Calculations with PBEsol, run in GPAW 26.7.0, are used to find the thickness of a film with (001) faces that brings the work function of MnSe (rock salt) to 4.06 eV, allowing 0.02 eV either way. Only certain settings are open to the calculations here, namely 5.2, 7.9, 10.5 and 13.1 Å.

Starting at 7.9 Å, we obtain 4.35 eV. The result lies above the target. To learn which way to move, we need a second point, so the next run is at 13.1 Å. It comes out at 4.05 eV. This falls within the tolerance of the target, and the search ends after two runs.